The band gap of MnCd3Te4 (Pmm2) is to reach 1.935 eV within 0.010 eV. The biaxial strain in the (001) plane needed is found by calculations with B3LYP in the unnamed plane-wave code. Structures were relaxed beforehand with r2SCAN. Of all settings, only 0, +1.5, +3 and +4.5 % can be used for runs.

At 0 %: 2.123 eV.

With the value from the extreme setting too high, the search moves inward to +1.5 %, which gives 2.044 eV.

By a straight line through the last two runs, the target lies at about +3.6 %. Run at +3 %, the nearest available: 1.937 eV.

The search is complete after three runs, as this result lies within tolerance.

The table lists every run in the order performed.

```
strain (%)  band gap (eV)
0                   2.123
1.5                 2.044
3                   1.937
```